A search over films with (100) faces for a chosen value of electron affinity

We have 10 films with (100) faces and want one with an electron affinity of 3.7 eV, allowing 0.1 eV. Calculations with HSE06@PBE in GPAW 26.7.0 are made for one candidate at a time. The atomic positions and cell shapes come from an earlier relaxation with PBEsol. The band gap of each candidate is known from earlier calculations and is listed below.

| candidate | crystal structure | film | band gap (eV) |
|---|---|---|---|
| ZrSiO4(100) | I-4m2 | 7.4 Å | 4.91 |
| Sr2CN2Cl2(100) | C2/m | 14.3 Å | 4.43 |
| Al2InAs3(100) | I-4m2 | 6.2 Å | 0.79 |
| ZrHfO4(100) | I-4m2 | 6.0 Å | 5.62 |
| Zn2CdSeS2(100) | Imm2 | 7.9 Å | 2.90 |
| Sr2MgB2S6(100) | C2/m | 14.5 Å | 2.56 |
| Ba2ZrS4(100) | I4/mmm | 7.4 Å | 2.02 |
| GeO2(100) | Pbcn | 4.3 Å | 3.72 |
| Zn5Te4Se(100) | I-4 | 18.9 Å | 2.01 |
| SnPb3Te2Se2(100) | C2/m | 14.4 Å | 0.62 |

A useful guide comes from earlier results for films with (100) faces. Those with a larger band gap mostly have a smaller electron affinity, so we pick candidates with this in mind. Starting with Ba2ZrS4(100), we obtain 2.9 eV. This is too low, so we turn to a crystal with a smaller band gap: Al2InAs3(100), whose band gap is 0.79 eV. It gives 4.7 eV. A straight line through the last two results puts the target at a band gap of about 1.47 eV. Among the crystals left, Zn5Te4Se(100) comes nearest, with 2.01 eV, and it gives 3.7 eV. This crystal meets the requirement, which completes the search.